### Search among crystals that contain antimony by effective electron mass

Among 9 crystals that contain antimony, the aim is an effective electron mass of 0.13 mₑ within 0.02 mₑ. Candidates are calculated one after another with AM05 in SIESTA. Geometries come from an earlier relaxation with PBE.

For each candidate, earlier calculations provide the minimum direct gap:

| candidate | structure | minimum direct gap (eV) |
|---|---|---|
| B3SbAsP | P3m1 | 1.467 |
| Al4GaSb5 | I-4 | 1.020 |
| K2NbSbO6 | Fm-3m | 1.780 |
| Na2NbSbO6 | R-3 | 2.392 |
| NbSbH2O6 | R-3 | 2.484 |
| Al3Sb2As | P-4m2 | 0.797 |
| Al2GaSb3 | Imm2 | 0.770 |
| Al3SbAs2 | Pm | 0.958 |
| Al4SbAs2P | R3m | 0.655 |

Earlier results for crystals that contain antimony show that those with a larger minimum direct gap mostly also have a larger effective electron mass. This guides the choice of candidates.

The first candidate is B3SbAsP, with an effective electron mass of 0.33 mₑ. This is too high, so a crystal with a smaller minimum direct gap comes next: Al3SbAs2, whose minimum direct gap is 0.958 eV. It gives 0.13 mₑ. With this crystal found, the search is complete after two runs.